### Which of the point defects in crystals that contain chlorine has the wanted defect formation energy

Here I look among 10 point defects in crystals that contain chlorine for one with a defect formation energy of 3.1 eV within 0.3 eV, calculating each candidate in turn with PBE in Quantum ESPRESSO.

The table below shows the outward shift of the neighbours for every candidate, taken from earlier calculations.

| candidate | crystal structure | defect | mean outward shift of neighbours (Å) |
|---|---|---|---|
| Cs2AgSbCl6 | Fm-3m | Cs vacancy, cell of 29 atoms | 0.05 |
| CdCl2 | – | Cl vacancy, sheet, cell of 35 atoms | −0.02 |
| CsSrCl3 | Cmcm | Sr vacancy, cell of 29 atoms | 0.46 |
| K3BrCl2 | P-6m2 | K vacancy (next to 6 Cl), cell of 23 atoms | 0.19 |
| Li6ZnCl8 | Fm-3m | Cl vacancy (6-fold site), cell of 29 atoms | −0.01 |
| Au2BrCl | I4_1md | Au-on-Cl antisite, −2.4% biaxial strain in the (001) plane, cell of 32 atoms | −0.26 |
| CsClO4 | F-43m | O vacancy, cell of 23 atoms | −0.54 |
| LuBi2ClO4 | P4/mmm | Cl vacancy, cell of 31 atoms | 0.00 |
| CsMgCl3 | P6_3/mmc | Mg vacancy, cell of 29 atoms | 0.16 |
| CsRbClF | P4mm | Cl vacancy, cell of 31 atoms | −0.01 |

Among point defects in crystals that contain chlorine, a larger outward shift of the neighbours has mostly gone with a higher defect formation energy in earlier results, and this guides my choice.

1. The first candidate is the Cs vacancy in Cs2AgSbCl6. Its defect formation energy is 4.0 eV.
2. To bring the value down I need a smaller outward shift of the neighbours, so I calculate the Cl vacancy in CdCl2 (−0.02 Å) and find 1.5 eV.
3. Linear estimate: an outward shift of the neighbours of about 0.02 Å. Among the remaining crystals the Cl vacancy in LuBi2ClO4 is closest, with 0.00 Å, and I find 3.1 eV.

The result is within the tolerance, so this is the crystal I wanted.